The task is to find which of 13 point defects in crystals that contain tellurium comes to a substitution energy of 4.52 eV, allowing 0.09 eV. The candidates are calculated with optB88-vdW in CP2K 2026.2, one at a time.

For each candidate, the distance to the site's neighbours has been calculated before, and the values are given in the table below.

```
candidate,crystal structure,defect,mean distance to neighbours (Å)
Ge2SnTe2Se,P3m1,"Ga-doped, cell of 24 atoms",2.9314
Bi2Te3,R-3m,"As-doped, cell of 35 atoms",2.8776
SnSb2Te4,R-3m,"I-doped, cell of 28 atoms",3.3040
HfWTe3S,P3m1,"V-doped, cell of 24 atoms",2.4996
HfTeS,P3m1,"Cl-doped, cell of 27 atoms",2.7358
As2Te3,P-1,"Bi-doped, cell of 50 atoms",3.0585
TaWTe2Se2,P3m1,"Cl-doped, cell of 24 atoms",2.5599
W3MoTe2Se6,Pmm2,"I-doped, cell of 24 atoms",2.8071
PdTeSe,P3m1,"C-doped, cell of 27 atoms",2.0680
Sb2TeSe2,R3m,"S-doped, cell of 35 atoms",3.0151
Cs2TeI6,Fm-3m,"Se-doped, cell of 36 atoms",2.8829
WTeS,P-3m1,"As-doped, −2.25% biaxial strain in the (0001) plane, cell of 24 atoms",2.5813
Hf2TeSe2S,P3m1,"Sb-doped, cell of 24 atoms",2.9583
```

For point defects in crystals that contain tellurium, previous calculations suggest that a larger distance to the site's neighbours usually goes together with a smaller value of the substitution energy. The search made use of this trend. For the first candidate, V-doped HfWTe3S, the calculated substitution energy is 1.84 eV. The value is too low. The next choice is therefore C-doped PdTeSe, which has a smaller distance to the site's neighbours of 2.0680 Å, and its result is 4.47 eV. This is within the tolerance of the target, so this crystal is the one that was looked for.